For ZnCdSnO4 (Imma), we ask which biaxial strain in the (010) plane gives a density of 6.535 g/cm³, with a tolerance of 0.010 g/cm³, and answer it with PBEsol runs in VASP. Runs can be performed at -1.6, -0.8, 0, +0.8 and +1.6 %, but not at any intermediate setting.

A first run at −0.8 % gives 6.733 g/cm³.

Because stretching a crystal usually lowers its density, a value that is too high points toward 0 %. That run gives 6.670 g/cm³.

By a linear estimate the target lies near +1.71 %. The nearest setting we can use is +1.6 %, which gives 6.542 g/cm³.

This is within the tolerance, so the search ends here after three runs.